Finding the right biaxial strain in the (001) plane for a chosen volume per atom in TaNb2C3 (Immm)

We look for the biaxial strain in the (001) plane that gives TaNb2C3 (Immm) a volume per atom of 11.334 Å³, within 0.010 Å³. Each run is a PBE calculation in VASP. Runs were possible at a fixed set of settings only. These were 0, +0.5, +1 and +1.5 %.

The first run is at +1.5 %. It gives 11.495 Å³. The current value is too high. Here the physics helps, since stretching a crystal usually gives it more volume. The next setting is therefore +0.5 %. It gives 11.331 Å³. The target is reached, and the search ends after two runs.